### Searching crystals of space group I4/mmm for a target density

Among 10 crystals of space group I4/mmm, we look for a density of 9.44 g/cm³ within 0.20 g/cm³, computing each candidate with SevenNet-l3i5 in SevenNet 0.13.0. For each candidate we already know the mean atomic mass, given below:

| candidate | mean atomic mass (u) |
|---|---|
| Al5In2 | 52.1 |
| Y2Sc2InN5 | 45.3 |
| SrAg2Ge2 | 89.7 |
| Nb2O5 | 38.0 |
| ScCu2 | 57.3 |
| Al2Co2Pt | 73.4 |
| SrCu2Ge2 | 72.0 |
| HfCr2CN2 | 53.8 |
| Ge2BC2 | 36.0 |
| MgInNi2 | 64.1 |

Earlier results indicate that, among crystals of space group I4/mmm, the density is mostly higher when the mean atomic mass is higher. We let this guide the search.

We start with Ge2BC2. The calculation gives 5.34 g/cm³.

Since the result is too low, we go to a higher mean atomic mass: Al2Co2Pt, at 73.4 u, gives 9.80 g/cm³.

A linear estimate from the last two results places the target near a mean atomic mass of 70.4 u. We take SrCu2Ge2, the closest remaining candidate at 72.0 u, and obtain 6.32 g/cm³.

We end the search after three runs with no crystal found. Applied to the values obtained, the rule that guides the search requires a mean atomic mass between 72.0 u and 73.4 u. All untried candidates lie outside this window. The closest value is Al2Co2Pt's, 9.80 g/cm³.